Which of these 12 crystals that contain carbon has a density of 14.79 g/cm³? We accept anything within 0.30 g/cm³ and check candidates one by one with PBEsol calculations in the unnamed code.

For every candidate we already know the mean atomic mass, listed below.

```
candidate            mean atomic mass (u)
Ti7C3N4 (R3m)                        30.5
TaNbCN (I-4m2)                       75.0
TaWC2 (P-3m1)                        97.2
TaWSiC (Pmm2)                       101.2
TiMoC2 (P3m1)                        42.0
Cd2Co3Ni3C2 (P-4m2)                  60.2
Ta5Nb3C2N2 (Pm)                     103.0
Ga2PC2 (I4/mmm)                      38.9
Si8Sn3C (Cm)                         49.4
TiTaCN (P3m1)                        63.7
W3Mo2C5 (P-6m2)                      80.3
GeC (I-4m2)                          42.3
```

To choose the next candidate, we lean on earlier results for crystals that contain carbon, which show that those with a higher mean atomic mass mostly have a higher density.

The first candidate is TaNbCN, which gives 11.60 g/cm³. As the result falls short of the target, TaWC2, with a higher mean atomic mass of 97.2 u, is calculated next and gives 14.81 g/cm³. This is the crystal we were looking for, so the search ends here.